The task is to find the biaxial strain in the (0001) plane at which the volume per atom of AlBAs2 (R3m) reaches 18.937 Å³, within 0.030 Å³. We answer this with MACE-MPA-0 calculations in MACE. The workflow can run calculations only at -0.8, 0, +0.8 and +1.6 %.

The first run, at +1.6 %, gives 19.378 Å³.

So far the result is too high, and stretching a crystal usually gives it more volume. The search therefore moves to 0 %, on the side that corrects this, and obtains 18.943 Å³. This meets the target within the tolerance, and the search is complete after two runs.